I looked for the biaxial strain in the (110) plane that brings the static permittivity of BaO2 (I4/mmm) to 19.98, within 0.20, using PBE in VASP 6.6.1 and trying one setting after another. The settings open to us are -2, -1, 0, +1 and +2 %, and no other values can be run.

The first setting was 0 %, with a result of 18.44.

It was too low, and without a second point I had no idea which way to go, so I ran +2 % as well, giving 22.60.

Drawing a straight line through the last two results puts the target at roughly +0.7 %. The closest setting I could use was +1 %, and there the result was 20.01.

Since this lies within the tolerance, the search was complete after three runs.

To keep things in one place, I have collected all of those runs below, in the order they were made.

```json
[
  {"strain (%)": 0, "static relative permittivity": 18.44},
  {"strain (%)": 2, "static relative permittivity": 22.60},
  {"strain (%)": 1, "static relative permittivity": 20.01}
]
```